Searching crystals that contain magnesium for a wanted formation energy

The task is to find a crystal with a formation energy of -0.90 eV/atom among 12 crystals that contain magnesium. A result within 0.10 eV/atom counts. We run PBEsol in GPAW, one candidate at a time. We already know the mean atomic mass for every candidate. Here it is:

\begin{tabular}{lrr}
\hline
candidate & structure & mean atomic mass (u) \\
\hline
MgZnGe2Te6 & Pm & 100 \\
MgZn2O3 & Cm & 34 \\
MgCuSe2 & P-6m2 & 61 \\
Mg6Te5Se & P-3m1 & 72 \\
Mg4Zn3O7 & Cm & 29 \\
Cs2MgHfBr6 & P-3m1 & 95 \\
Mg2AlTlI8 & Cmmm & 108 \\
CsRbMg2F6 & P4/mmm & 38 \\
MgSnPb & Fmmm & 117 \\
Mg2Zn3CdO6 & R3 & 38 \\
MgTiO3 & I4/mcm & 24 \\
Mg3H2Cl4 & I4/mmm & 24 \\
\hline
\end{tabular}

For crystals that contain magnesium, past results show a trend. When the mean atomic mass is higher, the formation energy is mostly higher as well. We let this guide the search.

1. Our first calculation is for Mg4Zn3O7. It gives -2.17 eV/atom.
2. To bring the value up, the next candidate has a higher mean atomic mass: Mg6Te5Se (72 u). The result is -0.88 eV/atom.

This crystal meets the target, -0.90 eV/atom, and we stop after two runs.